Which of 11 crystals that contain indium had a formation energy of −2.47 eV/atom, to within 0.10 eV/atom, was determined by calculating one candidate at a time with r2SCAN in GPAW 26.7.0. The table below gave the known mean atomic mass of each candidate.

```
candidate,structure,mean atomic mass (u)
NbInO4,P2/c,45.29
ZnIn2Te2Se2,Fmm2,101.17
GaInTeS,Fmmm,86.05
Ga4InSb5,I-4,100.25
BaInP,P6_3/mmc,94.37
Al5In3As4P4,P1,56.43
Ga2InAs3,Pm,79.84
InAu9Sn2,P2,177.08
In3SbAs2,Imm2,102.68
InCoAgAu,F-43m,119.65
LuInO3,R-3c,67.56
```

The choice of candidates followed earlier results for crystals that contain indium, in which a higher mean atomic mass mostly came with a higher formation energy.

The first candidate, InAu9Sn2, gave a formation energy of −0.04 eV/atom.

This was too high, so a crystal with a lower mean atomic mass came next: GaInTeS, with 86.05 u. It gave −0.34 eV/atom.

The result exceeded the target, and NbInO4, whose mean atomic mass was 45.29 u, was chosen for its lower mean atomic mass. It gave −2.53 eV/atom.

This crystal met the tolerance, and the search stopped after three runs.